**Screening crystals of space group Pm for a desired volume per atom**

This section searches 16 crystals of space group Pm for one whose volume per atom equals 30.1 Å³, allowing a deviation of 0.6 Å³. Each candidate is calculated separately in VASP 6.6.1 with PBE+D3(BJ).

The following table lists the known mean atomic mass of each candidate.

| candidate | mean atomic mass (u) |
|---|---|
| ScVAs2Br2 | 67.59 |
| Bi2Sb2Te3Se3 | 128.12 |
| Sb2As2Te5Se | 111.03 |
| CrTeO6 | 34.45 |
| Nb4Te3Se2S3 | 84.05 |
| Mo4SeS7 | 57.27 |
| Nb2W2TeSe2S5 | 83.28 |
| TiWMo2Te8 | 120.37 |
| ScNbP2I2 | 75.60 |
| Re4Se3S5 | 95.17 |
| Hf4TeSe7 | 116.20 |
| Cd2Bi2BrClO4 | 82.21 |
| ZrWTe2S2 | 99.06 |
| Mg4Pb2I11Br | 110.41 |
| NbAlAs2Br2 | 71.59 |
| Bi4Sb4Te11Se | 140.28 |

In selecting candidates, use is made of the observation, based on earlier results for crystals of space group Pm, that a higher mean atomic mass is mostly associated with a larger volume per atom.

Starting with Cd2Bi2BrClO4, the calculated volume per atom is 19.7 Å³.

This value is too low, so a crystal with a higher mean atomic mass is considered next: Bi4Sb4Te11Se, whose mean atomic mass is 140.28 u. It gives 32.1 Å³.

A straight line through the last two results places the target at a mean atomic mass of about 130.91 u. Of the remaining candidates, Bi2Sb2Te3Se3 comes nearest, with 128.12 u, and it gives 29.8 Å³.

The deviation from the target lies within the tolerance. This crystal is accordingly the one sought, found after three runs.